# The thickness of a film with (11-20) faces at which GaAs (wurtzite) reaches a target ionisation energy

We ask at which thickness of a film with (11-20) faces the ionisation energy of GaAs (wurtzite) reaches 5.50 eV, within 0.02 eV. We answer this with PBE calculations in GPAW. Calculations are available only at 4.1, 6.1, 8.1 and 10.2 Å.

We start at 6.1 Å. This gives 5.32 eV.

This value is too low. One run does not show the direction, so we try 4.1 Å. It gives 5.50 eV. With this result inside the tolerance, the search stops.